The aim was a volume per atom of 28.3 Å³ for Cs2AuSbCl6 (P4/mmm), within 0.1 Å³, by adjusting the pressure. All runs were PBEsol calculations in the unnamed plane-wave code. I should mention that I'm limited to 0, 1, 2 and 3 GPa, and runs at any other setting aren't possible.

A first calculation at 1 GPa came out at 29.1 Å³. So far the value had come out too high. As pressure lowers the volume per atom, the sensible next step was 3 GPa, and that run gave 27.6 Å³.

A linear estimate from the last two points puts the target at roughly 2.1 GPa, so the next run was at 2 GPa, the closest available setting, giving 28.3 Å³. That falls within the tolerance, so no further runs were needed.